# Selecting from films with (11-20) faces a crystal of given ionisation energy

Among 13 films with (11-20) faces, we look for one whose ionisation energy comes to 5.84 eV within 0.08 eV, calculating the ionisation energy with PBEsol in GPAW 26.7.0 for one candidate after another.

Previous calculations have already established the band gap of the candidates, and these values are listed here.

| candidate | crystal structure | film | band gap (eV) |
|---|---|---|---|
| GaInSb2(11-20) | R3m | 8.9 Å | 0.639 |
| AlIn2AsP2(11-20) | P3m1 | 4.1 Å | 1.797 |
| K2Be2AsP(11-20) | P-6m2 | 3.8 Å | 1.624 |
| ZrSiC2(11-20) | R3m | 9.9 Å | 0.768 |
| NaBiSeS(11-20) | R3m | 4.1 Å | 2.093 |
| Sr2IN(11-20) | R-3m | 5.9 Å | 0.371 |
| LiInTe2(11-20) | P3m1 | 4.5 Å | 2.135 |
| Si3C(11-20) | P3m1 | 6.7 Å | 0.149 |
| InAuSe2(11-20) | R3m | 6.5 Å | 0.360 |
| GaIn2SbAs2(11-20) | P3m1 | 4.3 Å | 1.348 |
| In3As2P(11-20) | P3m1 | 8.5 Å | 0.980 |
| Ga2Te3(11-20) | R-3m | 4.1 Å | 1.059 |
| In2CS(11-20) | R3m | 5.7 Å | 0.434 |

The candidates are chosen with a rule drawn from earlier results for films with (11-20) faces, in which those with a larger band gap have mostly shown a higher ionisation energy.

A first calculation, for Sr2IN(11-20), gives 2.81 eV. This is too low, so a crystal with a larger band gap comes next: LiInTe2(11-20), whose band gap is 2.135 eV. It gives 5.82 eV. The value lies within the tolerance, so this is the crystal the search was meant to find.